The task is to find, among 14 films that contain carbon, one with a work function of 4.11 eV to within 0.04 eV. Candidates are calculated one by one with PBE in GPAW.

For each candidate, the mean nearest-neighbour distance has already been calculated. The values are as follows.

| candidate | crystal structure | film | mean nearest-neighbour distance (Å) |
|---|---|---|---|
| TiC(0001) | P6_3/mmc | 17.2 Å | 2.0825 |
| Ti2Nb3C5(001) | – | 11 Å, Ti at the surface | 2.1492 |
| HfTi2C3(10-10) | P-3m1 | 10.9 Å | 2.1093 |
| GeC(11-20) | R-3m | 9.8 Å | 1.7401 |
| SiGe2C(11-20) | P3m1 | 9.0 Å | 2.0926 |
| Hf2TaNbC4(010) | C2/m | 6.4 Å | 2.1223 |
| HfNbC2(001) | – | 9 Å, Hf at the surface | 2.2240 |
| BaHfCCl(11-20) | R3m | 5.4 Å | 2.3550 |
| TaSiC2(11-20) | P3m1 | 8.0 Å | 1.9190 |
| Ta5WC6(010) | Cmmm | 13.4 Å | 2.1717 |
| Mo2C(11-20) | P-3m1 | 4.6 Å | 2.0598 |
| MoSi3C4(11-20) | P3m1 | 4.7 Å | 1.8433 |
| Ti2TaC3(010) | Immm | 8.8 Å | 2.1293 |
| ZrNbC2(11-20) | R-3m | 8.1 Å | 2.1762 |

Earlier results for films that contain carbon show that those with a larger mean nearest-neighbour distance mostly have a smaller work function. This guides the choice of candidate.

HfTi2C3(10-10) is taken first. Its work function is 3.97 eV. The result falls short of the target. The next candidate is therefore TiC(0001), whose mean nearest-neighbour distance is smaller at 2.0825 Å, and it yields 4.14 eV. As the value meets the target of 4.11 eV within the tolerance, the search ends with this crystal.